**Searching crystals that contain phosphorus for a wanted density**

We search 15 crystals that contain phosphorus for a density of 5.9 g/cm³, within 0.1 g/cm³. Each candidate needs its own calculation. These use MACE-MPA-0 in MACE 0.3.16. The following table gives the known mean atomic mass of every candidate.

\begin{tabular}{lr}
\hline
candidate & mean atomic mass (u) \\
\hline
MgCuP (Pnma) & 39.61 \\
Ga2PN (Ima2) & 46.11 \\
KLi2PS4 (I-42m) & 26.52 \\
AlGa3As2P2 (Cm) & 55.99 \\
AlGa2In2P5 (R3m) & 55.09 \\
AlIn5PN5 (P3m1) & 58.51 \\
AlGa2InP4 (Cm) & 50.64 \\
Al4As3PO16 (I-4) & 25.82 \\
InCd2P (Cmcm) & 92.65 \\
Al3GaAsP3 (Pmm2) & 39.81 \\
Al6SbAs2P3 (C2) & 43.87 \\
Al4AsP3 (Amm2) & 34.47 \\
AlGaIn3P5 (Cm) & 59.60 \\
Nb2PC (P6\_3/mmc) & 57.20 \\
Al2In2AsP3 (Cmm2) & 56.43 \\
\hline
\end{tabular}

Among crystals that contain phosphorus, a higher mean atomic mass mostly goes with a higher density. This is known from earlier results. It guides the choice of candidates. The first calculation is for Al2In2AsP3. It gives 3.9 g/cm³. Too low. We move to a higher mean atomic mass and choose InCd2P (92.65 u). The result is 5.9 g/cm³. The value agrees with 5.9 g/cm³ within the tolerance. So this crystal is the one we wanted.